At which biaxial strain in the (0001) plane does the mean nearest-neighbour distance of TaWSe3S (P3m1) reach 2.5187 Å, within 0.0008 Å? This section answers the question with PBE+D3(BJ) calculations in VASP. Calculations are available only at -0.75, 0, +0.75 and +1.5 %.

The first run, at 0 %, gives 2.5236 Å. So far the value is too high. It is known that stretching a crystal usually moves its atoms apart. The next run accordingly used -0.75 % and obtained 2.5186 Å. With this result inside the tolerance, the search is complete.